**Biaxial strain in the (001) plane needed for a chosen volume per atom in NiAg2Sn (Pm)**

At what biaxial strain in the (001) plane does the volume per atom of NiAg2Sn (Pm) reach 17.610 Å³, within 0.040 Å³? Calculations with PBE in VASP were used to find out. Bear in mind that we can only look at 0, +1.2, +2.4 and +3.6 %, since those are the settings for which runs can be done here.

A first calculation at 0 % yields 17.494 Å³.
The value so far is too low. Since stretching a crystal usually gives it more volume, the next setting to try is +1.2 %, which gives 17.701 Å³.
The search ends without a match. Settings 0 % and +1.2 % sit next to each other and bracket the target of 17.610 Å³, yet both miss it by more than the tolerance. Of the two, +1.2 % comes closest at 17.701 Å³, and linear interpolation puts the target at roughly +0.7 %.